## Strain normal to the plane of Bi3As5Te6 (Pm) as a function of biaxial strain in the (001) plane, and where it meets the target

The task was to find, by calculation with N12 in VASP, the biaxial strain in the (001) plane at which Bi3As5Te6 (Pm) has a strain normal to the plane of -2.25 % within 0.30 %. I should say that runs are possible at -2, -1, +1 and +2 % and at nothing in between.

The first setting tried was -1 %, and it gave 1.39 %. The value so far is too high. Since a crystal that is stretched in a plane usually gets thinner across it, the next setting belongs on the side that corrects this, so I tried +2 %, which gives -2.31 %. This result is close enough to -2.25 %, so no further runs are needed. The search took two runs in total.